# Target volume per atom for ZrHf4N5 (Immm): a scan over share of N replaced by C

We seek the share of N replaced by C for which the volume per atom of ZrHf4N5 (Immm) equals 12.359 Å³ within 0.050 Å³. The calculations are done with r2SCAN using VASP 6.6.1. Calculations could be carried out at 0, 20, 80 and 100 % and at no other settings.

The starting point is 100 %. It gives 12.566 Å³. Since the first setting lies at one end of the range, a result that is too high leaves only one side open. The search moves to 20 %. This run gives 11.797 Å³.

Fitting a straight line to the last two runs points to about 78 %. We take 80 % as the nearest option. The result is 12.388 Å³. The tolerance is met, and the search stops after three runs.